The question is which of 11 crystals that contain fluorine has a minimum direct gap of 3.802 eV, within 0.200 eV. The minimum direct gap is calculated one candidate at a time with PBE0@PBE in GPAW. All calculations start from structures that PBE+D3(BJ) had already relaxed.

The table below lists the mean atomic mass of each candidate, which is already known.

| candidate | structure | mean atomic mass (u) |
|---|---|---|
| LuAgH2F2 | R3m | 53.81 |
| K4SrSe2F2 | P4/mmm | 48.88 |
| AsF5 | I4/m | 28.32 |
| LiBiNF | R3m | 62.23 |
| AlOF | Pmmn | 20.66 |
| BaSnF4 | P4/nmm | 55.34 |
| BiAsN2F2 | C2/c | 58.32 |
| NaLuH2F2 | R3m | 39.66 |
| BiPF10 | P-1 | 35.83 |
| TaPF8 | Cmmm | 36.39 |
| AsPF10 | P-1 | 24.66 |

Among crystals that contain fluorine, a higher mean atomic mass mostly goes with a smaller minimum direct gap. The search uses this rule to choose the next candidate.

First, AsF5 is calculated. The result is 6.940 eV. The value is above the target. The next candidate needs a higher mean atomic mass. BaSnF4 has 55.34 u and gives 5.236 eV. This is too high. A crystal with a higher mean atomic mass is next: LiBiNF, with 62.23 u. It gives 3.153 eV. The target is estimated at a mean atomic mass of about 60.08 u by a straight line through the last two points, and BiAsN2F2, with 58.32 u, is the closest remaining choice. It gives 3.929 eV. The tolerance is met by this crystal. The search took four runs in total.